Finding the strain along [001] under uniaxial stress that gives TiN (rock salt) a target Fermi velocity

We search for the strain along [001] under uniaxial stress at which the Fermi velocity of TiN (rock salt) reaches 6.907 ×10⁵ m/s within 0.010 ×10⁵ m/s, computing each run with PBE in CP2K 2026.2. The setup permits runs at 0, +1.2, +2.4 and +3.6 %. No intermediate or further settings enter the calculation.

We start at 0 % and obtain 6.988 ×10⁵ m/s. The value from the first run is too high. That run used an extreme setting, so the search moves to the one side left open and tries +2.4 %. The result is 6.821 ×10⁵ m/s.

The last two runs define a line that meets the target at roughly +1.2 %. We take the nearest setting, +1.2 %, and get 6.905 ×10⁵ m/s. This lies within the tolerance, and the search ends after three runs.

The table below lists all runs described above, in the order in which we make them.

```
strain (%)	mean Fermi velocity (×10⁵ m/s)
0	6.988
2.4	6.821
1.2	6.905
```